## A search through crystals that contain lithium for a wanted value of volume per atom

Among 14 crystals that contain lithium, one with a volume per atom of 24.54 Å³, within 0.80 Å³, is to be found. Candidates are calculated one by one with PBE in VASP 6.6.1. For each candidate, the mean atomic mass is known in advance. It is listed here.

| candidate | structure | mean atomic mass (u) |
|---|---|---|
| LiMg | WC type | 15.62 |
| Li4AgF5 | R-3m | 23.06 |
| LiAgCl2 | P3m1 | 46.43 |
| Li3Au | Fm-3m | 54.45 |
| LiInBiCl | P-6m2 | 91.55 |
| LiAgSnSbAs | Pmm2 | 86.04 |
| Li2ZrMoO6 | R3 | 29.70 |
| Na3LiBr3Cl | R3m | 43.88 |
| Li6CuCl8 | Fm-3m | 25.92 |
| LiHgCl3 | cubic perovskite | 62.78 |
| LiFePO4 | I-4 | 22.54 |
| Li2CeAs2 | P-3m1 | 60.77 |
| CsLiSO4 | P6_3 | 33.70 |
| SrLi4Se2Br2 | P4/mmm | 48.13 |

We can be guided by a trend seen before in crystals that contain lithium: those with a higher mean atomic mass mostly have a larger volume per atom.

Starting with Li6CuCl8, we find a volume per atom of 18.07 Å³.

Too low. We therefore choose LiAgCl2, whose mean atomic mass is higher (46.43 u), and find 24.28 Å³.

This crystal meets the requirement, and we stop here after two runs.